## Searching crystals of three elements for a given density

This section searches 15 crystals of three elements for a density of 2.625 g/cm³, with a tolerance of 0.100 g/cm³. The calculations use PBE in ABINIT and proceed candidate by candidate.

The table below lists the mean atomic masses of the candidates, which are already known.

```
candidate                  mean atomic mass (u)
Si6SnC (P-42m)                            37.40
YTaO4 (I-4m2)                             55.64
HfSnS4 (I4_1/a)                           70.91
Ta3NbC4 (P4/mmm)                          85.47
Sc3InN4 (Pmmm)                            38.21
SiCO4 (P2_1)                              17.35
YGaO3 (R-3c)                              41.33
Tl2SiF6 (Fm-3m)                           61.20
GaInP2 (P-4m2)                            61.62
Rb2SiF6 (Fm-3m)                           34.78
Li6WO6 (R-3)                              24.73
Ca2NF (P-3m1)                             28.29
YAlO3 (R-3c)                              32.78
HfTi2O6 (C222)                            41.14
LiTaO3 (cubic perovskite)                 47.18
```

Earlier work on crystals of three elements shows a common tendency. Those with the higher mean atomic mass mostly also have the higher density. The next candidate is chosen with this in mind.

1. The first candidate is Si6SnC. Its density comes out as 3.267 g/cm³.
2. The value lies above the target. A lower mean atomic mass is called for, and YAlO3, at 32.78 u, gives 5.271 g/cm³.
3. Contrary to the rule of thumb, YAlO3 takes the result further from the target. Other factors besides the mean atomic mass must play a part. We go on. Since the value is too high, the next candidate should have a lower mean atomic mass. For SiCO4 (17.35 u), the result is 2.618 g/cm³.

With this result the target is met within the tolerance. This crystal is the answer, and the search took three runs.